Goal: find the strain along [001] under uniaxial stress that brings the density of GaB5As6 (Pmm2) to 5.288 g/cm³ within 0.006 g/cm³, using r2SCAN calculations in GPAW. For this check, calculations are possible at -3, -2, -1 and 0 % only, and I cannot add intermediate settings.

The first run, at 0 %, gives 5.275 g/cm³. The value so far is too low. Since stretching a crystal usually lowers its density, I moved to -2 %, which gave 5.333 g/cm³. Since the target falls between the values at -2 % and 0 %, I chose -1 %, which lies between them, and got 5.305 g/cm³. Conclusion: no available setting gives 5.288 g/cm³ within tolerance. The results for -1 % and 0 %, which sit next to each other, fall on either side of it. 0 % comes closest with 5.275 g/cm³. Interpolating linearly between the two, I expect the target at about -0.4 %.